**Search among films that contain gallium for a target work function**

This search covers 11 films that contain gallium. It looks for a work function of 4.39 eV, within 0.02 eV. Each run is a PBEsol calculation in VASP for a single candidate. Known values of the mean nearest-neighbour distance from earlier calculations are listed for all candidates.

| candidate | crystal structure | film | mean nearest-neighbour distance (Å) |
|---|---|---|---|
| GaInSb2(010) | Cm | 5.7 Å | 2.9080 |
| Ga2InBiSb2(11-20) | P3m1 | 6.7 Å | 2.6967 |
| GaCo3(0001) | P6_3/mmc | 8.1 Å | 2.4351 |
| GaInBi2(001) | P-4m2 | 14.4 Å | 2.9986 |
| Ga2Cd(001) | – | 8 Å, Ga at the surface | 2.9837 |
| LaGaSb2(110) | C222_1 | 12.8 Å | 2.8468 |
| GaIn2Ni2(0001) | – | 10 Å, Ga at the surface | 2.5225 |
| MgZrGaRu(110) | F-43m | 9.1 Å | 2.6187 |
| Al4GaSb2P3(11-20) | R3m | 6.1 Å | 2.4400 |
| GaN(001) | rock salt | 6.3 Å | 2.0889 |
| AlGa2As3(001) | – | 8 Å, Ga at the surface | 2.6116 |

Earlier results for films that contain gallium show a trend. Those with a larger mean nearest-neighbour distance mostly have a smaller work function. This guides the choice of candidates.

The search starts with GaInSb2(010). The calculated work function is 4.36 eV. The value lies below the target. So the next candidate should have a smaller mean nearest-neighbour distance. LaGaSb2(110) is chosen, at 2.8468 Å. Its result is 4.38 eV. This is the crystal looked for. The search concludes.